The aim is to establish, by PET-OMat-S+D3(BJ) calculations in UPET, the biaxial strain in the (001) plane at which the density of Si3N4 (Fd-3m) equals 3.97 g/cm³ to within 0.01 g/cm³. Calculations can only be run at the following settings: -2.4, -1.2, 0, +1.2 and +2.4 %.

At 0 % the result is 4.03 g/cm³. With the current result too high, the search moves to +2.4 %, because stretching a crystal usually lowers its density. The new value is 3.91 g/cm³. A straight line through the last two runs suggests +1.2 %. The nearest setting that can be used is +1.2 %, giving 3.97 g/cm³. This is within tolerance of the target, so the search ends after three runs.